# Ionisation energy across films that contain silicon: searching for a target value

We have 10 films that contain silicon and want the one whose ionisation energy is 4.0 eV, give or take 0.1 eV. Each candidate is calculated separately with PBE in Quantum ESPRESSO. For each candidate, the band gap is known from earlier work. The table lists them.

```
candidate       crystal structure                    film  band gap (eV)
Si3Pb2C5(100)                  C2                  11.2 Å            0.9
ZrSiC2(11-20)                 R3m                   9.9 Å            0.7
Si2GeSn3(010)                Imm2         4.3 Å, H-capped            0.6
TiPtSi(110)          half-Heusler                  10.4 Å            0.1
SiGeSn(010)                    Cm         4.2 Å, H-capped            1.8
Si2GeN4(010)               P2_1/m                   7.5 Å            1.0
LiSi2N3(110)               Cmc2_1                   4.6 Å            3.2
SnSiO4(010)                     –  10 Å, O at the surface            1.2
ZnSiO3(100)                  C2/m                   5.9 Å            3.0
LaNbSi2O8(100)              I-4m2                  10.4 Å            2.4
```

Among films that contain silicon, a larger band gap has mostly gone together with a higher ionisation energy in earlier results, and we can use that to pick candidates. For SiGeSn(010), the first one tried, the ionisation energy is 5.0 eV. The result is above the target, so I moved to a crystal with a smaller band gap, namely Si3Pb2C5(100) (0.9 eV). That gives 4.0 eV. So this crystal is the one, found after two runs.